We wish to identify which of 11 crystals that contain lead comes within 0.1 eV of a band gap of 1.8 eV. Each candidate is calculated separately in SIESTA 5.4.2 with revPBE.

The table below lists the formation energy of each candidate, as known from earlier calculations.

```
candidate          structure  formation energy (eV/atom)
Hf2SnPbO6             P4/mmm                      −2.455
Ti2SnPb3O9            P4/mmm                      −1.934
SiPbO3      cubic perovskite                      −1.605
Ge3Pb3C2                 R3m                       0.616
CdPbSe2                 R-3m                      −0.560
ZrSnPb2O6             P4/mmm                      −1.754
CuPbOF                P4/nmm                      −1.075
Ti2SnPbO6             P4/mmm                      −2.254
Pb3TeSeS                Imm2                      −0.554
Zn2CdPb                F-43m                       0.258
HfTaPb2O6             P4/mmm                      −2.208
```

It helps to know a trend seen in earlier results for crystals that contain lead: a higher formation energy usually comes with a smaller band gap. We rely on this trend when picking candidates. To begin with, we calculate Ge3Pb3C2 and find a band gap of 0.0 eV. We are below the target, so we look for a lower formation energy. The choice falls on ZrSnPb2O6, with −1.754 eV/atom, which gives 1.8 eV. Its value matches the target of 1.8 eV within the tolerance, so this crystal is the one we sought.